The ionisation energy is calculated with PBE in CP2K for one candidate at a time, until one of 12 films with (10-10) faces gives 5.349 eV within 0.040 eV. Earlier calculations give the following values of band gap for the candidates.

| candidate | crystal structure | film | band gap (eV) |
|---|---|---|---|
| ScAl2Ga3N6(10-10) | P31m | 9.8 Å | 2.2 |
| BP(10-10) | – | 8 Å, B at the surface | 0.7 |
| AlIn5N6(10-10) | P31m | 15.8 Å | 0.5 |
| Ge(10-10) | R-3 | 3.6 Å, H-capped | 2.1 |
| SiSnC2(10-10) | P6_3mc | 5.8 Å | 0.4 |
| ZnO(10-10) | wurtzite | 14.2 Å | 0.8 |
| ZnSe(10-10) | wurtzite | 10.5 Å | 1.6 |
| AlN(10-10) | wurtzite | 5.4 Å | 2.5 |
| PtTe2(10-10) | CdI2 type | 3.5 Å | 0.6 |
| ZnS(10-10) | P6_3mc | 6.7 Å | 2.1 |
| Pb6SeS5(10-10) | P-3m1 | 11.1 Å | 0.9 |
| ZnHgSe2(10-10) | P6_3mc | 11.0 Å | 0.6 |

For films with (10-10) faces, earlier calculations indicate that the ionisation energy is mostly higher where the band gap is larger. Candidates are selected with this in mind.

The search starts with ZnO(10-10), for which 5.876 eV is obtained. This is too high, so a crystal with a smaller band gap is taken next: AlIn5N6(10-10), with 0.5 eV. It gives 5.354 eV. This crystal is therefore the one that was sought, and the search ends.